Here is how I searched 9 crystals that contain gallium for an effective electron mass of 0.629 mₑ, within 0.020 mₑ. The runs used PBE in the unnamed code, one candidate at a time. Here is the band gap of each candidate from earlier calculations.

```
candidate    structure  band gap (eV)
Ca2Al7GaO14         P1            3.8
YGaIn2N4            Cm            0.4
Zn6Al3GaO12         Cm            1.5
RbGaF4           I-4m2            5.4
ScGaSi2O7           C2            4.0
Ga5InN6           P3m1            0.7
Sc3Zn2GaO8        R-3m            2.9
HfGaN2F          P-6m2            1.5
Al2Ga3SbAs4       Imm2            0.4
```

I chose by band gap. In earlier results for crystals that contain gallium, crystals with a larger band gap mostly have a larger effective electron mass.

The first run was for Zn6Al3GaO12. It gave an effective electron mass of 0.246 mₑ.

The result was below the target. So I went to a larger band gap and chose ScGaSi2O7 (4.0 eV). That gave 0.618 mₑ.

This one fits, so I stopped here.